I looked for the biaxial strain in its plane that brings the film height of Bi2Te3 (single layer) to 7.652 Å, within 0.010 Å, using PBE in VASP. We can only run at -1, 0, +1 and +2 %, which means the closest match among those is the best we can report.

At 0 %, the first calculation comes out at 7.573 Å. That's too low, and from one run there's no telling which way to go, so the second run is at -1 %. It gives 7.649 Å. That's within the tolerance, so the search is done.